**Crystals of the Cu3Au type screened by maximum zone-centre phonon frequency without LO shift**

PBE calculations in GPAW 26.7.0, done one candidate at a time, are used to find which of 9 crystals of the Cu3Au type has a maximum zone-centre phonon frequency without LO shift within 5.0 cm⁻¹ of 260.6 cm⁻¹. For all candidates, the mean atomic mass is known in advance:

```
candidate,mean atomic mass (u)
LiGa3,54.0
ScPt3,157.5
VPd3,92.6
AlAg3,87.6
LaPb3,190.1
InAg3,109.6
InFe3,70.6
Ni3Sb,74.5
CdAu3,175.8
```

We can use a trend from earlier results for crystals of the Cu3Au type: those with a higher mean atomic mass mostly show a lower maximum zone-centre phonon frequency without LO shift.

1. Starting with CdAu3, we obtain 131.8 cm⁻¹.
2. Since the result is below the target, the next candidate should have a lower mean atomic mass. We choose Ni3Sb (74.5 u), which gives 238.8 cm⁻¹.
3. Because the last result is too low, the next choice is LiGa3, a crystal with a lower mean atomic mass (54.0 u). It gives 296.3 cm⁻¹.
4. We next take InFe3, whose mean atomic mass of 70.6 u is closest to the linear estimate of 66.7 u from the last two results. It gives 260.7 cm⁻¹.

The result is within the tolerance, so this is the crystal we were looking for.